The aim is to find the pressure at which Lu2Sc2Si3 (P-6m2) reaches a density of 5.42 g/cm³, to within 0.02 g/cm³. We use MACE-MPA-0 calculations, run in MACE. Calculations are only available at the following settings: 0, 2, 4, 6 and 8 GPa.

Our first run is at 0 GPa and gives 4.94 g/cm³. With the value too low at this point, the physics helps: pressure raises the density. Following that, the next setting is 4 GPa, which gave 5.19 g/cm³. A straight line through the last two runs reaches the target at about 7.7 GPa. The nearest available setting is 8 GPa, which gives 5.41 g/cm³. This meets the target of 5.42 g/cm³ within the tolerance, so no further runs are needed.